### Finding the number of layers that gives MoSeS (Pnma) a chosen minimum direct gap

We want to know at which number of layers the minimum direct gap of MoSeS (Pnma) reaches 1.49 eV, within 0.01 eV. We answer this with LDA calculations in CP2K 2026.2. The structures were not relaxed with the method used for these calculations. They come from an earlier relaxation with r2SCAN+D3(BJ). Runs are available at 1, 2, 3 and 4 layers and at no other settings.

The first run, at 1 layer, gives 1.61 eV. With the first run at a limit of the range and its value too high, the remaining choices all lie on one side. The run at 3 layers yields 1.49 eV. This is within the tolerance, so the search is complete.